Target Young's modulus in crystals of four elements

We search 11 crystals of four elements for a Young's modulus of 340 GPa, within 10 GPa. One candidate is calculated at a time, with PET-OMat-S in UPET. The following table gives the known mean nearest-neighbour distance of the candidates. All values are from earlier calculations.

| candidate | structure | mean nearest-neighbour distance (Å) |
|---|---|---|
| CoIrSiGe | Pmm2 | 2.40 |
| ScAlGa2N4 | P-4m2 | 1.97 |
| Cd5HgTe4Se2 | P3m1 | 2.78 |
| TaNi6Si3Ge3 | P-6m2 | 2.43 |
| ZrHfVN3 | P3m1 | 2.19 |
| Al5GaAs5P | Pmm2 | 2.45 |
| Gd2AlCo2As | P4mm | 2.60 |
| In2CdSnAs4 | I-42m | 2.67 |
| Ta6AlSiC4 | P-6m2 | 2.29 |
| Ga2In2AsP3 | Amm2 | 2.46 |
| CaLi3MnP3 | R-3 | 2.38 |

Earlier results for crystals of four elements show that those with a larger mean nearest-neighbour distance mostly have a lower Young's modulus. This guides the choice.

The search begins with Cd5HgTe4Se2, which gives 36 GPa. Below the target, so we move to a smaller mean nearest-neighbour distance. Ta6AlSiC4 has 2.29 Å and gives 345 GPa. With 345 GPa, Ta6AlSiC4 meets the target of 340 GPa. The search used two runs.